Finding the biaxial strain in the (11-20) plane at which SiC (P3m1) reaches a chosen mean nearest-neighbour distance

For SiC (P3m1), we look for the biaxial strain in the (11-20) plane at which the mean nearest-neighbour distance comes to 1.873 Å, allowing a deviation of 0.002 Å. Each run uses PBEsol in VASP. Calculations are available only at the following settings: -2, -1, 0, +1 and +2 %.

To start, we try +2 %, which gives 1.898 Å. The value so far is too high. Because stretching a crystal usually moves its atoms apart, the next setting should lie on the side this indicates, so we try +1 %. It gives 1.892 Å. Fitting a straight line to the last two results puts the target at roughly -2.2 %. Running at -2 %, the nearest setting, gives 1.860 Å. From a linear estimate based on the last two results, the target lies near -0.8 %. At -1 %, the closest setting, the result is 1.872 Å. Since this result is within the tolerance of the target, no further run is needed.